For Cr (bcc), the pressure giving a change in volume per atom of -2.7 %, with a tolerance of 0.1 %, was searched for. The calculations were carried out at the r2SCAN level using VASP. Only the settings 2, 4, 6 and 8 GPa can be used for the runs.

Initially, 4 GPa was used, and -1.4 % was obtained. The first value lies above the target. To establish which way to proceed, a second run was carried out at 6 GPa. The result was -2.0 %. The last two results, joined by a straight line, place the target at about 8.3 GPa. At 8 GPa, the nearest setting available, -2.6 % was obtained. The tolerance is met, and the search is concluded with three runs in total.

The complete sequence of runs is given in the following table.

```
pressure (GPa),change in volume (%)
4,-1.4
6,-2.0
8,-2.6
```